Searching crystals that contain tin for a given Young's modulus

Using PET-OMat-S in UPET 0.3.1, we go through 11 crystals that contain tin one at a time, looking for a Young's modulus of 96.3 GPa within 5.0 GPa. We start from known values. Earlier calculations give the following volumes per atom:

```
candidate	volume per atom (Å³)
HfNi4Sn (F-43m)	13.660
MgCdSnS3 (P3m1)	21.299
Si3Sn2C (P3m1)	21.277
Si4GeSn3C8 (R3m)	12.855
NiSnTe2 (R-3m)	24.319
SnAs (rock salt)	24.346
Si9Ge2Sn (Cm)	22.001
NiCuSnBi (Pmm2)	19.480
GeSnPb3 (Cm)	37.860
Si3GeSnC (P1)	19.090
InCuAg4Sn2 (Pm)	20.025
```

Earlier results give a guide for crystals that contain tin: when the volume per atom is larger, the Young's modulus is mostly lower.

1. First up is Si3Sn2C, with a Young's modulus of 103.2 GPa.
2. Too high, so we move to a larger volume per atom and try Si9Ge2Sn (22.001 Å³), which gives 125.7 GPa.
3. This goes against the rule of thumb: Si9Ge2Sn takes us further from the target. The volume per atom is only part of the story, so we keep looking. Since the result is above the target, we pick SnAs, with a larger volume per atom of 24.346 Å³. Result: 96.8 GPa.

Close enough to 96.3 GPa. This crystal is the one we were after.